### Crystals that contain hafnium: locating a crystal with a prescribed formation energy

From 10 crystals that contain hafnium, a crystal with a formation energy of −0.815 eV/atom, within 0.070 eV/atom, was sought. Each candidate was calculated individually with PBE in VASP. Previously calculated values of the mean nearest-neighbour distance for the candidates are summarised below.

| candidate | mean nearest-neighbour distance (Å) |
|---|---|
| HfTiV2Se8 (Cmm2) | 2.49 |
| NaLaHf2O6 (Amm2) | 2.14 |
| HfSi3Pb2N8 (Pm) | 1.85 |
| HfNbC2 (Imma) | 2.27 |
| CaLa2Hf (P-3m1) | 3.42 |
| HfTi3NbN5 (R3m) | 2.16 |
| Hf2Ti2WN5 (Imm2) | 2.17 |
| HfTa (P4/mmm) | 2.96 |
| Hf2TiTaSi4 (Pmm2) | 2.66 |
| HfSi4GeN8 (Pm) | 1.77 |

Earlier results for crystals that contain hafnium showed that those with a larger mean nearest-neighbour distance mostly had a higher formation energy. This guided the choice of candidates. Starting with HfTi3NbN5, we obtained −1.584 eV/atom. The value was below the target. A crystal with a larger mean nearest-neighbour distance, HfTiV2Se8 at 2.49 Å, was calculated next and yielded −0.788 eV/atom. This matched the target of −0.815 eV/atom within the tolerance, so this crystal was the one being looked for.